# How the biaxial strain in the (001) plane must be set to reach the wanted band gap in CdTe (zinc blende)

Problem: at which biaxial strain in the (001) plane does the band gap of CdTe (zinc blende) reach 1.19 eV, to within 0.01 eV? This is answered by calculations with HSE06@PBE in GPAW 26.7.0. The crystal structures had previously been relaxed with PBEsol. Only 0, +1.2, +2.4 and +3.6 % may be used as settings for the runs.

Run 1 at 0 %: 1.45 eV. The first run, at the outermost setting, gave a value that is too high. With that, the search can only move in one direction. Next comes +2.4 %, with a result of 1.27 eV. A straight line through the last two runs reaches the target at about +3.5 %. The nearest available setting is +3.6 %, which gives 1.19 eV. That lies within the tolerance, and the search is complete after three runs.